NbRu2Mo (I4/mmm): shear strain between [001] and [110] required for a given mean nearest-neighbour distance

Objective: a mean nearest-neighbour distance of 2.704 Å ± 0.003 Å for NbRu2Mo (I4/mmm), reached by adjusting the shear strain between [001] and [110]. Method: PBE, run in VASP. The search is confined to 0, +1.8, +3.6 and +5.4 %, since runs are possible at these settings only.

At 0 %, the first calculation yields 2.759 Å. With +3.6 %, the next run gives 2.724 Å. This follows from the first run, which used the outermost setting and returned a value that was too high, so only one side of the range was left to search. A straight line through the two latest points meets the target near +5.7 %, so +5.4 % is chosen. Result: 2.706 Å. The search ends here, since the result is close enough to the target. Total: three runs.